The question here is which of 9 crystals of space group R-3 has a band gap of 3.489 eV, within 0.200 eV. The band gap was calculated with PBEsol in Quantum ESPRESSO 7.5, for one candidate at a time. Below, the candidates are listed together with their mean nearest-neighbour distance from earlier calculations.

```
candidate,mean nearest-neighbour distance (Å)
CaCdC2O6,1.4978
Si3GeO8,1.8065
VCuO3,1.8257
MgGeSe3,2.5618
KAlC2O6,1.4910
Mg3TeO6,1.9670
BaSnO3,2.1820
Li3AlH6,1.7862
GaInF6,1.9213
```

For crystals of space group R-3, earlier results indicate that the band gap is mostly smaller where the mean nearest-neighbour distance is larger. The choice of candidates follows this trend.

The search begins with BaSnO3. Its band gap is 2.775 eV. Since the result is too low, we moved to a smaller mean nearest-neighbour distance and calculated Mg3TeO6 (1.9670 Å), obtaining 2.938 eV. This is below the target, so we turned to VCuO3, whose mean nearest-neighbour distance of 1.8257 Å is smaller. Its result is 0.643 eV. The result for VCuO3 moved away from the target, against the rule of thumb, so the mean nearest-neighbour distance is not all that matters here. The search continues nonetheless. Since the result is too low, we moved to a smaller mean nearest-neighbour distance and calculated CaCdC2O6 (1.4978 Å), obtaining 3.536 eV. With this result, the crystal is identified after four runs.